The search covers 13 crystals that contain hafnium, of which one with a shear modulus of 46 GPa, to within 5 GPa, is required. Each candidate is calculated individually with MACE-MPA-0 in MACE. Previous calculations supply the following values of the volume per atom for the candidates.

| candidate | volume per atom (Å³) |
|---|---|
| Hf2Nb2MoC5 (R-3m) | 11.681 |
| Zr3Hf2O10 (I4/mmm) | 11.217 |
| HfN (zinc blende) | 14.284 |
| HfSi2SnO8 (Pm) | 10.223 |
| Hf5C2N3 (C2/m) | 11.904 |
| Mg4HfSiO8 (F-43m) | 10.813 |
| ZrHfGeSnO6 (R3m) | 15.013 |
| Hf4Ni7Ge6 (Im-3m) | 14.514 |
| HfTi3Nb2N6 (P3m1) | 10.384 |
| SrCaHf2O6 (P4/mmm) | 14.001 |
| Zr4HfCN4 (R3m) | 12.276 |
| Hf3TiSi4 (Cmmm) | 18.254 |
| HfTiMoN3 (Pm) | 10.659 |

Among crystals that contain hafnium, a larger volume per atom has in earlier results mostly gone together with a lower shear modulus. The search draws on this tendency.

For Hf4Ni7Ge6, the first candidate, the calculation yields 80 GPa.

Being too high, this value points to a crystal with a larger volume per atom. ZrHfGeSnO6, with 15.013 Å³, is calculated next and gives 41 GPa.

With this value, the crystal meets the target of 46 GPa and the search is complete after two runs.